Search over biaxial strain in the (0001) plane for a prescribed volume per atom in Al3Ga3As2PN3 (P31m)

Calculations with PBEsol in Quantum ESPRESSO were used to find the biaxial strain in the (0001) plane that brings the volume per atom of Al3Ga3As2PN3 (P31m) to 15.253 Å³ within 0.040 Å³. The computed settings are restricted to -3.6, -2.4, -1.2 and 0 %.

The initial calculation at 0 % yields 16.108 Å³. The result is too high. The side of the next step is fixed by the fact that stretching a crystal usually gives it more volume, and the run at -2.4 % gave 15.541 Å³. A straight line through the last two runs reaches the target at about -3.6 %. The nearest available setting is -3.6 %, which gives 15.280 Å³. With this result inside the tolerance, the search is complete. It required three runs.